# Finding the strain along the line at right angles to a shortest lattice vector under uniaxial stress that gives AlCuTe2 (single layer) a target film height

We look for the strain along the line at right angles to a shortest lattice vector under uniaxial stress at which AlCuTe2 (single layer) has a film height of 3.391 Å, within 0.005 Å, and run PBEsol calculations in GPAW to find it. The data set contains runs at 0, +1.5, +3 and +6 % only.

Starting at +6 %, the calculation gives 3.334 Å. A value that is too low at the outermost setting leaves only one direction open. The search therefore tries +3 % next and obtains 3.382 Å. The direction is right but the step is too small. A run further on, at +1.5 %, gives 3.405 Å. No setting meets the target. The results at +1.5 % and +3 %, two neighbouring settings, bracket 3.391 Å, but neither lies within the tolerance. The closest is +3 %, with 3.382 Å, and a straight line between the two results reaches the target at about +2.4 %.